Calculations with PBE in CP2K, made one candidate at a time, are used to find which of 14 crystals of four elements reaches a formation energy of -0.67 eV/atom, within 0.09 eV/atom. Previous calculations supply the volume per atom of all the candidates, gathered in the table below.

```
candidate    structure  volume per atom (Å³)
VGeSnC            Pmm2                 19.40
ZrHfTi2Ge4        Pmm2                 17.93
RbCd2AsTe        I-4m2                 38.98
AuSnTeSe           R3m                 25.88
ZrHfMo4N6        P-3m1                 10.78
Ca2VInO6        P2_1/c                 12.47
Ti4Nb2C3N3          Pm                 10.29
La2LuInO6           R3                 15.79
TaNbW2S8          Cmm2                 19.80
CaAl2GaAs         P3m1                 22.32
TaWSi2Ge2           C2                 15.33
Ag2As2Se3S3         Cm                 26.62
Al5BP3N3            Cm                 14.19
CaGeCS            Pmm2                 20.31
```

Earlier results for crystals of four elements show that those with a larger volume per atom mostly have a higher formation energy as well, which helps to guide the choice. For CaAl2GaAs, the first crystal calculated, the formation energy is -0.42 eV/atom. Too high, so we turn to a smaller volume per atom, choosing TaNbW2S8 (19.80 Å³), which gives -0.72 eV/atom. This crystal is the one the search set out to find.